### Finding the biaxial strain in the (001) plane that gives AlSb (zinc blende) the wanted mean nearest-neighbour distance

We look for the biaxial strain in the (001) plane that gives AlSb (zinc blende) a mean nearest-neighbour distance of 2.6686 Å, within 0.0007 Å, using PBEsol calculations in GPAW. Runs can only be set up at the following settings: 0, +0.5, +1 and +1.5 %.

The search begins at 0 %, which gives 2.6640 Å. So far the result is too low, and it is known that stretching a crystal usually moves its atoms apart. The search therefore continues with +1 % and obtains 2.6729 Å.

Taking a straight line through the last two points, the target falls at about +0.52 %. Running at the nearest setting, +0.5 %, gives 2.6684 Å. That is close enough to 2.6686 Å: +0.5 % gives 2.6684 Å, and three runs were needed.